**Transverse strain of Si2GeSn (P3m1) as a function of strain along [11-20] under uniaxial stress**

Calculations with GFN1-xTB, carried out in tblite, are used to find the strain along [11-20] under uniaxial stress that brings the transverse strain of Si2GeSn (P3m1) to −0.63 %, within 0.10 %. Runs exist for -3, -1.5, +1.5 and +3 % only.

A first calculation at −1.5 % returns 0.44 %. So far the result is too high, and a crystal that is stretched in one direction usually shrinks across it. The search therefore moves to +1.5 %, which gives −0.46 %.

The last step went the right way but not far enough, so the next run goes further, to +3 %. It gives −0.94 %. Settings +1.5 % and +3 % sit next to each other, and their results enclose −0.63 % without either falling within the tolerance. Closest is +1.5 %, giving −0.46 %. A linear estimate puts the target at about +2.0 %.